### Searching crystals of space group Immm that contain carbon for one with the wanted density

Here is the search for a density of 12.3 g/cm³, within 0.3 g/cm³, among 11 crystals of space group Immm that contain carbon. The density was calculated for one candidate at a time, with r2SCAN in VASP. We already have the mean atomic mass for all of them, as listed here.

```
candidate  mean atomic mass (u)
ZrNb2CN2                     53
HfTa6C7                      96
ZrTa2C3                      82
Zr3CN2                       52
HfTi2CN2                     52
Hf3CN2                       96
Sc3CoC4                      30
HfTa2V2C5                    70
Ti3CN2                       31
NbV3SiC3                     39
ZrW2C3                       82
```

I chose candidates with one trend in mind: in earlier results for crystals of space group Immm that contain carbon, those with a higher mean atomic mass tend to have a higher density.

First up was Zr3CN2, at 7.0 g/cm³.

That is too low, so the next candidate had a higher mean atomic mass: HfTa6C7, at 96 u. It gave 14.2 g/cm³.

Since the result is above the target, I picked ZrW2C3, whose mean atomic mass is lower, at 82 u. It came out at 12.3 g/cm³.

With 12.3 g/cm³, ZrW2C3 is within range of 12.3 g/cm³, which ended the search after three runs.